For NaI (rock salt), the lattice parameter a should be 6.241 Å, within 0.020 Å. Which share of I replaced by Br gives this? PBEsol calculations in Quantum ESPRESSO 7.5 are used to find out. Runs are possible only at 0, 25, 50, 75 and 100 %.

We begin at 100 % and get 5.934 Å. The first value was too low, and it came from an end setting. Only one direction is open. The next run uses 50 % and gives 6.199 Å. The last step went the right way, but not far enough. The next run is at 25 %, further on. It gives 6.309 Å. No available setting hits 6.241 Å. It lies between the results for 25 % and 50 %, and both are outside the tolerance. The best is 50 %, with 6.199 Å. A straight line between the two results gives about 40 %.